# Biaxial strain in the (0001) plane required for a given electronic permittivity of SiC (P6_3mc)

Calculations with PBEsol, carried out in Quantum ESPRESSO, are used to find the biaxial strain in the (0001) plane that brings the electronic permittivity of SiC (P6_3mc) to 7.096, within 0.004. Of all possible settings, only -3.6, -2.4, -1.2 and 0 % are covered by calculations.

At -2.4 %, the starting point, the result is 7.111. Since one run cannot show the direction, a second is made at 0 % after this high value. It returns 7.180. Since the result moved the wrong way, -3.6 %, on the opposite side, is tried next and gives 7.097. That result meets the target of 7.096 within the tolerance, so no further runs are needed.